Which of 10 crystals that contain aluminium has a formation energy of -0.87 eV/atom, within 0.04 eV/atom? The formation energy is calculated with PET-MAD-S 1.6 in UPET, one candidate at a time. For each candidate, the volume per atom is known from earlier calculations:

```json
[
  {"candidate": "TiNbAl5Mo", "structure": "P4/mmm", "volume per atom (Å³)": 16.01},
  {"candidate": "ScAlIn2N4", "structure": "P3m1", "volume per atom (Å³)": 13.98},
  {"candidate": "Y3Sc3AlN7", "structure": "Cm", "volume per atom (Å³)": 12.48},
  {"candidate": "Al2GaN3", "structure": "Pm", "volume per atom (Å³)": 10.75},
  {"candidate": "AlPb2PS6", "structure": "Fm-3m", "volume per atom (Å³)": 20.24},
  {"candidate": "Al3InSb2P2", "structure": "Fmm2", "volume per atom (Å³)": 25.91},
  {"candidate": "AlGa2InS6", "structure": "R3", "volume per atom (Å³)": 18.88},
  {"candidate": "Al3In3Sb2AsP3", "structure": "P1", "volume per atom (Å³)": 25.96},
  {"candidate": "InAlN2", "structure": "C2/m", "volume per atom (Å³)": 10.57},
  {"candidate": "ZnAl", "structure": "Cm", "volume per atom (Å³)": 15.30}
]
```

Earlier data on crystals that contain aluminium show that the formation energy is mostly higher where the volume per atom is larger. This holds for crystals that contain aluminium and directs the search.

The first candidate is Al2GaN3, with a formation energy of -1.32 eV/atom. The target lies above this value, so ZnAl, at a larger volume per atom of 15.30 Å³, is calculated next: 0.03 eV/atom. Linear estimation places the target at a volume per atom near 12.27 Å³. Among the candidates left, Y3Sc3AlN7 lies nearest, at 12.48 Å³, and its result is -1.91 eV/atom. The last two results, joined by a straight line, point to a volume per atom of about 13.99 Å³. ScAlIn2N4, at 13.98 Å³, is the closest left and gives -0.87 eV/atom. The search ends with this crystal, which meets the target of -0.87 eV/atom after four runs.